# Setting the biaxial strain in the (001) plane to reach a chosen in-plane stress in LaTiO3 (Pnma)

For LaTiO3 (Pnma), we search for the biaxial strain in the (001) plane that brings the in-plane stress to -1.56 GPa. A result within 0.30 GPa counts as a match. The method is PET-OMat-S, and the program is UPET 0.3.1. The runs are limited to -1.5, -0.75, +0.75 and +1.5 %.

We begin with a run at +0.75 %. It gives 1.69 GPa.

It is known that more stretching needs more tensile stress. The current value is too high, so the next setting was -0.75 %. This run gave -1.70 GPa.

This result is within the tolerance. The search took two runs in total.